## Picking a candidate from films that contain nitrogen by band gap

The question is which of 10 films that contain nitrogen has a band gap of 0.546 eV, within 0.090 eV. We calculate the band gap one candidate at a time with PBEsol in GPAW 26.7.0.

Here is the mean nearest-neighbour distance of each candidate, taken from earlier calculations:

| candidate | crystal structure | film | mean nearest-neighbour distance (Å) |
|---|---|---|---|
| Al2PN(11-20) | R3m | 8.6 Å | 1.9881 |
| Ca2ZnN2(100) | I4/mmm | 8.9 Å | 2.0089 |
| Sc2InN3(110) | I4/mmm | 4.5 Å | 2.1566 |
| GeSnN2(010) | Ima2 | 7.7 Å | 1.9136 |
| NaGeNO(100) | Pca2_1 | 14.0 Å | 1.8983 |
| YScInN3(110) | I4mm | 9.3 Å | 2.2344 |
| YNbSN2(11-20) | P-6m2 | 3.6 Å | 2.0860 |
| Al7As5N2(110) | – | 14 Å, N at the surface | 2.2381 |
| HgSnN2(11-20) | P3m1 | 5.3 Å | 2.0439 |
| YAl2N3(110) | Cmc2_1 | 15.0 Å | 1.9323 |

The choice is guided by earlier results for films that contain nitrogen, where a larger mean nearest-neighbour distance usually came with a smaller band gap.

For the first candidate, GeSnN2(010), the band gap is 1.240 eV. The result is above target, so a larger mean nearest-neighbour distance is called for. Ca2ZnN2(100) has 2.0089 Å and comes out at 0.000 eV. Linear estimate from the last two results: a mean nearest-neighbour distance of about 1.9669 Å. Among the candidates left, Al2PN(11-20) is closest (1.9881 Å) and gives 0.608 eV. That matches the target of 0.546 eV, and the search ends with this crystal.